At which share of Rb replaced by Cs does the volume per atom of RbF (rock salt) reach 22.37 Å³, within 0.20 Å³? This is answered here by calculations with r2SCAN in the unnamed code. For reference, the available settings are 0, 25, 50, 75 and 100 %, and no others.

A first run is made at 75 %. The result is 26.12 Å³. With the value too high and only one point so far, we add a run at 25 %, which gives 23.75 Å³. The value moved toward the target but did not reach it. Going further, to 0 %, gives 22.38 Å³. The result meets the target within the tolerance, which ends the search after three runs.

The following table gathers these runs in the sequence in which they were performed.

```
share replaced (%)  volume per atom (Å³)
75                                 26.12
25                                 23.75
0                                  22.38
```